Worked example: the biaxial strain in the (001) plane at which Hf3Ti2NbC6 (C2/m) reaches a given density

At what biaxial strain in the (001) plane does the density of Hf3Ti2NbC6 (C2/m) reach 9.65 g/cm³, to within 0.01 g/cm³? We answer this with calculations using PET-MAD-S 1.6 in UPET. Only the settings -0.5, 0, +0.5 and +1 % can be computed. Intermediate values are not available.

We begin at 0 % and obtain 9.59 g/cm³.

Our value is too low at this stage. Since stretching a crystal usually lowers its density, the next setting to try is −0.5 %, and it gives 9.65 g/cm³.

This is within the tolerance, so the search stops here.